At what pressure does the density of ZnCd5SeS5 (P3m1) reach 4.767 g/cm³ within 0.006 g/cm³? Runs with PBE in the unnamed code settle this. Calculations are available only at 0, 0.5, 1 and 1.5 GPa, so the answer must be chosen from these settings.

In the first run, at 0 GPa, the value obtained is 4.679 g/cm³.

It is known that pressure raises the density. The present value is too low, so the search moves to 1 GPa and obtains 4.765 g/cm³.

With 4.765 g/cm³ at 1 GPa, the target of 4.767 g/cm³ is met after two runs.